Search among crystals of two elements for a crystal with a prescribed Debye temperature

The search concerned 12 crystals of two elements. A Debye temperature of 1035.5 K, with a tolerance of 30.0 K, was to be found, and the candidates were calculated one at a time at the MACE-MPA-0 level with MACE. For all candidates, the mean atomic mass was known beforehand. The values are given below.

<table>
<tr><th>candidate</th><th>structure</th><th>mean atomic mass (u)</th></tr>
<tr><td>Co3Rh</td><td>R-3m</td><td>69.9</td></tr>
<tr><td>Co3Cu2</td><td>Immm</td><td>60.8</td></tr>
<tr><td>FePd</td><td>WC type</td><td>81.1</td></tr>
<tr><td>Fe3Pd</td><td>C2/m</td><td>68.5</td></tr>
<tr><td>Co3Ni</td><td>P4/mmm</td><td>58.9</td></tr>
<tr><td>GeB4</td><td>R-3m</td><td>23.2</td></tr>
<tr><td>Ca3Cd8</td><td>Im-3m</td><td>92.7</td></tr>
<tr><td>Nb3W5</td><td>Im-3m</td><td>149.7</td></tr>
<tr><td>PdS</td><td>P4_2/mmc</td><td>69.2</td></tr>
<tr><td>Si3N4</td><td>I-43d</td><td>20.0</td></tr>
<tr><td>MnFe5</td><td>P-3m1</td><td>55.7</td></tr>
<tr><td>VC</td><td>rock salt</td><td>31.5</td></tr>
</table>

The selection is guided by earlier results for crystals of two elements, in which a higher mean atomic mass mostly went with a lower Debye temperature.

A first calculation for Co3Rh gave 488.6 K. The value falls short of the target. Accordingly, Si3N4, whose mean atomic mass is lower at 20.0 u, was calculated next and yielded 1035.5 K. This crystal is therefore the one that was sought, and the search is ended.